Search over strain along [0001] under uniaxial stress for the density of Co (hcp)

At which strain along [0001] under uniaxial stress does Co (hcp) reach a density of 8.906 g/cm³, within 0.007 g/cm³? Runs with MACE-MPA-0 in MACE 0.3.16 answer this. The grid of settings is fixed at -1, 0, +1 and +2 %, so every run has to use one of these.

The starting run, at 0 %, yields 9.002 g/cm³.

Current result: too high. Because stretching a crystal usually lowers its density, +2 % is the setting to try next. The run gives 8.904 g/cm³.

The target is met within tolerance after two runs. No further runs.

Interpolated setting for exactly 8.906 g/cm³: about +1.96 %.